The task is to find the biaxial strain in its plane at which MoTeSe (single layer) has an electron affinity of 4.22 eV, within 0.02 eV. I use PBEsol calculations in GPAW for it. The available runs cover 0, +1.2, +2.4 and +3.6 %, with nothing in between.

Starting at 0 %, I get a value of 3.85 eV.

A value below the target came from the very first run, which used an extreme setting. Only the settings on the opposite side are left, and +2.4 % is tried next, giving 4.09 eV.

Drawing a straight line through the last two results, I expect the target near +3.7 %. I run the nearest available setting, +3.6 %, and get 4.23 eV.

It falls within the tolerance, which ends the search after three runs.